Out of 14 crystals that contain gallium, which one has a density of 6.11 g/cm³ (within 0.10 g/cm³)? To find out, we calculated the density for the candidates one after the other, using LDA in CP2K 2026.2.

Here is the mean atomic mass of each candidate, which is known before the search starts.

| candidate | mean atomic mass (u) |
|---|---|
| Al2Ga2SbAs3 (Pm) | 67.5 |
| Y6AlGaCd2S14 (P3) | 54.3 |
| GaAlAs2 (R-3m) | 61.6 |
| Ga2PN (Amm2) | 46.1 |
| ScGa2InN4 (P-42m) | 44.4 |
| ScAl2GaP4 (Pm) | 36.6 |
| GaSb (P4/nmm) | 95.7 |
| Al6GaInAs2P6 (Cm) | 42.6 |
| GaInCu2Se4 (I-42m) | 78.4 |
| GaBP2 (R3m) | 35.6 |
| AlGa2InSb4 (R3m) | 96.0 |
| Al3Ga2In3As8 (Pm) | 72.8 |
| Ga3AlN4 (R-3m) | 36.5 |
| GaB3As2N2 (Imm2) | 35.0 |

To pick candidates, we used a trend from earlier results for crystals that contain gallium. There, a higher mean atomic mass mostly comes with a higher density.

The first candidate is GaB3As2N2, and its density comes out as 3.88 g/cm³. This is too low, so next we tried a crystal with a higher mean atomic mass: GaInCu2Se4, whose mean atomic mass is 78.4 u. It gives 5.83 g/cm³. That falls short of the target. Moving to a higher mean atomic mass, we tried GaSb at 95.7 u, which gives 7.06 g/cm³. In the end the search came up empty. To hit 6.11 g/cm³, we would need a crystal whose mean atomic mass is between 78.4 u and 95.7 u, going by the trend in our results and the rule we followed. There is no untried candidate in that range, so we stopped after three runs. The closest value we saw was 5.83 g/cm³, for GaInCu2Se4.